Determination of the strain along [001] under uniaxial stress at which Hf3MoN4 (Pmn2_1) attains a specified density

For Hf3MoN4 (Pmn2_1), the strain along [001] under uniaxial stress is to be found at which the density equals 12.99 g/cm³ within 0.01 g/cm³. Runs are made with LDA in the unnamed code. Only the settings 0, +0.8, +1.6 and +2.4 % can be used for runs.

The first run, at 0 %, gives 13.03 g/cm³. The current value being too high, the next setting is taken on the side indicated by the fact that stretching a crystal usually lowers its density. At +0.8 %, 12.97 g/cm³ is found. The search ends without a suitable setting. The neighbouring settings 0 % and +0.8 % give results on either side of the target, 12.99 g/cm³, and both lie outside the tolerance. The nearest result, 12.97 g/cm³, belongs to +0.8 %. Linear interpolation places the target at about +0.53 %.